Which of 14 crystals that contain vanadium has a formation energy of -0.5882 eV/atom, within 0.1000 eV/atom? The formation energy is calculated for one candidate at a time with PBEsol in VASP. For each candidate, the mean nearest-neighbour distance from earlier calculations is as follows.

| candidate | mean nearest-neighbour distance (Å) |
|---|---|
| TaVSb2O10 (Cm) | 1.8676 |
| VMnB4 (Pmmm) | 1.8906 |
| Y2VAsO8 (I-4m2) | 1.8058 |
| VFeCu2Sb2 (P4mm) | 2.6325 |
| LaVO4 (I4_1/amd) | 1.8373 |
| TaVWC2 (R3m) | 2.1056 |
| ScVAl2Sb2 (F222) | 2.7668 |
| TaNb2VS10 (Cm) | 2.3013 |
| V4GeSn3H4 (P-6m2) | 2.1311 |
| V13Cu3 (P4/mmm) | 2.5356 |
| Na2SrV4O12 (P4/nbm) | 1.8099 |
| LaV2PbO5 (P4/mmm) | 2.0959 |
| Hf2VN3 (P2/m) | 2.1452 |
| TaVCN (R-3m) | 2.1023 |

The choice is guided by earlier results for crystals that contain vanadium, in which the formation energy is mostly higher where the mean nearest-neighbour distance is larger.

The first calculation, of V13Cu3, yields 0.0788 eV/atom.

The value is too high. TaNb2VS10 is calculated next, because its mean nearest-neighbour distance of 2.3013 Å is smaller. The result is -0.5761 eV/atom.

This crystal is therefore the one sought, and the search ends.